# Finding a crystal with a set band gap among crystals that contain scandium

We searched 13 crystals that contain scandium for a band gap of 2.3 eV within 0.2 eV, running PBEsol in the unnamed code on one candidate at a time. Values of formation energy for all candidates were already available from earlier calculations:

```
candidate     structure  formation energy (eV/atom)
YSc2In3N6          Imm2                      -0.859
ScIn3N4            P3m1                      -0.429
Sc4AlInN6            Pm                      -1.493
ScInN2             Imma                      -0.895
LuScAl2O6        P2_1/c                      -3.130
LiSc               P4mm                       0.123
YSc8Ga2InN12       C2/m                      -1.475
Sc4Al3Ru          Im-3m                      -0.503
Sc3AlO6              R3                      -3.445
Sc4GaN5            C2/m                      -1.651
LaScGe           I4/mmm                      -0.739
YScO3                Cm                      -3.509
Sc3InN4            C2/c                      -1.477
```

In earlier results for crystals that contain scandium, the band gap was mostly smaller when the formation energy was higher. The candidates were chosen with this in mind. For the first candidate, LiSc, the band gap came out as 0.0 eV. Since the result was too low, we chose Sc4GaN5, with a lower formation energy of -1.651 eV/atom. It gave 0.3 eV. Too low: the next choice was LuScAl2O6, whose formation energy was lower at -3.130 eV/atom. The result was 3.1 eV. The results from three runs and the search rule narrowed the formation energy of the wanted crystal to between -3.130 eV/atom and -1.651 eV/atom. No untried candidate fell inside those bounds, so the search ended without a find. The closest value obtained was 3.1 eV, for LuScAl2O6.